At which biaxial strain in the (001) plane does Hf2CN (P4/mmm) have a Fermi velocity of 9.114 ×10⁵ m/s? A deviation of up to 0.004 ×10⁵ m/s is accepted. The search uses PBEsol calculations run in VASP 6.6.1. The set of accessible settings is limited to -2.4, -1.6, -0.8 and 0 %.

A first run at 0 % gives 9.057 ×10⁵ m/s. Run 1 used the outermost setting. The value was below the target. Settings past this end do not exist. The search therefore continues inward with -1.6 %. This run gives 9.112 ×10⁵ m/s. The tolerance is met. The search concludes with two runs in total.